Target: a formation energy of −1.3595 eV/atom, within 0.0500 eV/atom. Candidates: 9 crystals that contain titanium. Method: PET-OMat-S in UPET, one candidate per run. Values of mean nearest-neighbour distance for each candidate, from earlier calculations, are listed below.

| candidate | structure | mean nearest-neighbour distance (Å) |
|---|---|---|
| HfTiVN3 | P-3m1 | 2.144 |
| TiS | R-3m | 2.442 |
| TiAl2CoCu2 | Amm2 | 2.499 |
| TiNi3 | Cu3Au type | 2.546 |
| HfTiSi2 | Pmm2 | 2.584 |
| Ti2Cu3 | I4/mmm | 2.607 |
| TiRu | CsCl type | 2.668 |
| TiAl4Ag2Mo | P4/mmm | 2.727 |
| TiAl4Co | R-3m | 2.498 |

Earlier results show that formation energies of crystals that contain titanium mostly rise with their mean nearest-neighbour distances. The choice of candidates follows this.

For TiAl4Co, the first candidate, the calculated formation energy is −0.0441 eV/atom.

Since the value is above the target, HfTiVN3 is chosen next for its smaller mean nearest-neighbour distance of 2.144 Å. It yields −1.5101 eV/atom.

Too low. Moving to a larger mean nearest-neighbour distance, the next run is TiS (mean nearest-neighbour distance 2.442 Å), with a result of −1.3419 eV/atom.

The crystal therefore matches the target, and no further candidates are needed.